Which of these 13 crystals of space group P6/mmm has a maximum zone-centre phonon frequency without LO shift of 269.33 cm⁻¹, within 30.00 cm⁻¹? I calculated the maximum zone-centre phonon frequency without LO shift with PBE in VASP, one candidate at a time. The table below lists the mean atomic mass of each candidate, which was already known.

```json
[
  {"candidate": "Zn", "mean atomic mass (u)": 65},
  {"candidate": "Ag2Bi", "mean atomic mass (u)": 142},
  {"candidate": "Li3P", "mean atomic mass (u)": 13},
  {"candidate": "ScB2", "mean atomic mass (u)": 22},
  {"candidate": "KCo2Hg9", "mean atomic mass (u)": 164},
  {"candidate": "SrAu5", "mean atomic mass (u)": 179},
  {"candidate": "LuH2Cl", "mean atomic mass (u)": 53},
  {"candidate": "Ag2Hg", "mean atomic mass (u)": 139},
  {"candidate": "TiB2", "mean atomic mass (u)": 23},
  {"candidate": "CdBi2", "mean atomic mass (u)": 177},
  {"candidate": "Ti", "mean atomic mass (u)": 48},
  {"candidate": "ZrB2", "mean atomic mass (u)": 38},
  {"candidate": "Hg", "mean atomic mass (u)": 201}
]
```

In earlier results for crystals of space group P6/mmm, the maximum zone-centre phonon frequency without LO shift is mostly lower when the mean atomic mass is higher. This trend guides the choice.

1. The search starts at Ag2Hg, whose maximum zone-centre phonon frequency without LO shift is 134.37 cm⁻¹.
2. To bring the value up I chose Zn, with a lower mean atomic mass (65 u). It gives 182.34 cm⁻¹.
3. That is too low, so next is a crystal with a lower mean atomic mass: Ti, with 48 u. It gives 218.07 cm⁻¹.
4. Drawing a straight line through the last two results points to a mean atomic mass near 24 u. I ran TiB2, with 23 u, and got 881.19 cm⁻¹.
5. Too high. I moved to ZrB2, whose mean atomic mass is higher at 38 u, and got 762.73 cm⁻¹.

After five runs, the search ends without a match. Going by the results so far and the rule I used to pick candidates, the crystal I am after should have a mean atomic mass between 38 u and 48 u, but none of the untried candidates falls in that range. The closest I got was Ti, at 218.07 cm⁻¹.